I looked for the biaxial strain in the (0001) plane at which LaMg2Te3F (P-6m2) has a maximum zone-centre phonon frequency without LO shift of 282 cm⁻¹, allowing 1 cm⁻¹ either way, and used PBEsol in VASP for every run. Runs can be done at 0, +0.8, +1.6 and +2.4 % and at no other setting.

I began with a run at +2.4 % and got 273 cm⁻¹. My first run used a setting at one end of the available range, and its value was already too low. That left only the settings on one side, so I ran +1.6 % next, which gave 276 cm⁻¹.

The last two runs put the target at about 0.00 % on a straight line. At 0 %, the nearest available setting, I got 282 cm⁻¹. Since this lies within the tolerance, no further runs were needed. The search took three runs in total.